This section searches 8 crystals that contain gallium for a band gap of 2.12 eV, with a tolerance of 0.05 eV. The band gap of each candidate is computed in turn with GPAW at the PBEsol+D3(BJ) level.

From earlier calculations, the formation energy of each candidate is known. The values are given in the following table.

```
candidate,structure,formation energy (eV/atom)
Ga2InP3,P3m1,-0.2599
GaInS2,P-6m2,-0.6507
Al2GaAsP2,I-4m2,-0.3976
AlGaIn2O6,R3,-2.0692
Al2GaB3As3N3,P-62m,-0.0257
Ga8Te2Se3S3,P3m1,-0.4979
Ga4C,P-43m,0.5004
Ga2InAs3,P3m1,-0.1977
```

The choice was guided by earlier results for crystals that contain gallium, in which a higher formation energy mostly comes with a smaller band gap.

GaInS2 is calculated first. Its band gap is 0.99 eV. Because the result is too low, AlGaIn2O6 is calculated next, as its formation energy of -2.0692 eV/atom is lower. It gives 2.14 eV. Since the result agrees with 2.12 eV, this crystal is the one that was looked for.